## A screen of crystals that contain zirconium for a desired mean nearest-neighbour distance

Among 14 crystals that contain zirconium, the search is for a crystal with a mean nearest-neighbour distance of 2.086 Å, within 0.020 Å, and the candidates are taken one by one and calculated with GFN1-xTB using tblite 0.8.0.

The search can draw on the mean atomic mass, known for every candidate and set out in the table below.

\begin{tabular}{lr}
\hline
candidate & mean atomic mass (u) \\
\hline
ZrMoS5 (Pm) & 50 \\
ZrTi7N4 (Amm2) & 40 \\
Zr2AuSe4 (spinel) & 99 \\
ZrSi4Ge2C3 (P3m1) & 38 \\
Zr3HfSe4S4 (C2) & 75 \\
ZrSi5C6 (P31m) & 25 \\
ZrMoS5 (I4mm) & 50 \\
ZrSi5N8 (F-43m) & 25 \\
ZrHfTi2Se8 (C222) & 83 \\
ZrTi4N5 (R-3m) & 35 \\
ZrTa2Si9C12 (P31m) & 35 \\
ZrS2 (P2\_1/c) & 52 \\
ZrSi4C5 (I-4) & 26 \\
ZrW2S6 (P3m1) & 72 \\
\hline
\end{tabular}

For crystals that contain zirconium, earlier results indicate that a higher mean atomic mass mostly comes with a larger mean nearest-neighbour distance. This relation is used to direct the search. The search opens with Zr2AuSe4, for which the mean nearest-neighbour distance comes to 2.619 Å. Since this is too high, a crystal with a lower mean atomic mass is taken next: ZrS2, with a mean atomic mass of 52 u, which gives 2.524 Å. Because the value exceeds the target, ZrSi5C6 is tried next, since its mean atomic mass of 25 u is lower. It returns 1.947 Å. The result is too low, so a candidate with a higher mean atomic mass is needed, and ZrSi4Ge2C3, at 38 u, gives 2.135 Å. With the value too high, the next choice is ZrTi4N5, which has a lower mean atomic mass of 35 u and gives 2.094 Å. With this result, the crystal in question is identified as the one that was sought, after five runs in total.